The following runs, performed with LDA in SIESTA, seek the strain along [0001] under uniaxial stress that brings the mean nearest-neighbour distance of Mg2Zn3Cd3O8 (P3m1) to 1.9818 Å, with a tolerance of 0.0005 Å. Calculations are available only at the following settings: -2.4, -1.2, 0, +1.2 and +2.4 %.

The first run, at 0 %, gives 1.9852 Å.

So far the result is too high. It is known that stretching a crystal usually moves its atoms apart. The search therefore moves to -1.2 %, which yields 1.9832 Å.

From the last two runs, a linear estimate puts the target at about -2.0 %. Of the settings available, -2.4 % lies closest, and there the result is 1.9820 Å.

This value meets the target of 1.9818 Å within the tolerance, which concludes the search.